## Tuning the band gap of NaCNO (R3m) by pressure

We ask at which pressure the band gap of NaCNO (R3m) reaches 4.310 eV, within 0.010 eV, and answer with LDA calculations in Quantum ESPRESSO. The structures come from a prior relaxation with r2SCAN. Runs are available at 0, 2.5, 5, 7.5 and 10 GPa and at no other setting.

At 0 GPa, the first calculation yields 4.228 eV. With the first run at an end setting already too low, the search continues in the one direction left open. It tries 5 GPa and obtains 4.373 eV. The last two runs define a straight line that hits the target at about 2.8 GPa. We calculate at the nearest available setting, 2.5 GPa, which gives 4.310 eV. This falls inside the tolerance, and no further run is needed.